### Selecting from crystals of space group Imm2 that contain phosphorus by volume per atom

The task is to find, among 14 crystals of space group Imm2 that contain phosphorus, a crystal whose volume per atom is 14.25 Å³, with a tolerance of 0.60 Å³. Each candidate is calculated in turn using PBE in VASP.

As a guide, the table below shows the mean atomic mass of each candidate, known beforehand.

```
candidate	mean atomic mass (u)
AlIn2SbP2	73.39
Nb3AsP2	69.26
Al2InAs2P	58.27
In3SbPN	85.20
AlGaSbP3	51.90
Fe6As2P	57.32
Ga5SbP4	59.43
Al3SbAsP	51.43
AlGaAsP3	44.09
In2B3PN4	34.91
AlGaInP3	50.74
AlB2P3	23.59
In5SbP4	81.98
In5AsP4	77.29
```

The choice is guided by earlier results for crystals of space group Imm2 that contain phosphorus, in which those with a higher mean atomic mass mostly have a larger volume per atom as well.

For the first candidate, AlIn2SbP2, the volume per atom comes out at 27.46 Å³. That is too high, so the next candidate is a crystal with a lower mean atomic mass: AlB2P3, whose mean atomic mass is 23.59 u. It gives 14.42 Å³. The result fits the target, so this is the crystal in question. In all, two runs were made.